Which of 14 crystals of space group Cm that contain nitrogen has a minimum direct gap of 2.483 eV, within 0.080 eV? This is answered by calculating the minimum direct gap of one candidate at a time, with LDA in SIESTA. The search uses the mean atomic mass of each candidate, already known and given in this table.

```
candidate,mean atomic mass (u)
CdGe2SnN4,54.05
AlB4N5,14.03
Y3Sc2Al3N8,34.35
AlGaIn4N6,53.34
Ga3AlN4,36.52
Sc3AlB2N6,22.29
Al2Ga2InN5,37.83
YAl3B2N6,22.96
YGaN2,46.66
GaInN2,53.14
GaAlN2,31.18
Y3Sc2Ga3N8,42.37
Al2GaInN4,36.82
Y3Sc2In3N8,50.82
```

Within crystals of space group Cm that contain nitrogen, previous results show an opposite trend between the two properties: as the mean atomic mass increases, the minimum direct gap mostly decreases. The next candidate is chosen with this in mind.

YAl3B2N6 is calculated first, with a result of 0.859 eV. That is below the target. The next candidate therefore has a lower mean atomic mass: AlB4N5, at 14.03 u, which gives 2.539 eV. This crystal meets the target of 2.483 eV, which ends the search.